Tuning the Poisson's ratio of InN (wurtzite) through the pressure

The target for InN (wurtzite) is a Poisson's ratio of 0.394, within 0.004. The setting to find is the pressure, and PBEsol calculations in Quantum ESPRESSO are used for it. Only a fixed set of settings can be run here: 0, 5, 10, 15 and 20 GPa.

We start at 0 GPa and get 0.324. Too low on the first run, at the edge of the range. Only one direction is left to search. With 10 GPa, the result is 0.376. A linear estimate from the last two points puts the target near 13.5 GPa. We run the closest available setting, 15 GPa, and get 0.395. This meets the target, and we stop.

All runs described above, in the order they were made:

```
pressure (GPa)  Poisson's ratio
0                         0.324
10                        0.376
15                        0.395
```